**Volume per atom of NbAlO4 (P-4m2) as a function of pressure**

This search seeks the pressure at which the volume per atom of NbAlO4 (P-4m2) equals 9.29 Å³ within 0.04 Å³, computed with PBEsol in GPAW 26.7.0. The accessible settings are restricted to 0, 5, 10 and 20 GPa.

The run at 0 GPa returns 9.72 Å³. The value is too high. Since pressure lowers the volume per atom, the next setting is 10 GPa, which gives 9.28 Å³. The result lies within tolerance, so the search stops after two runs.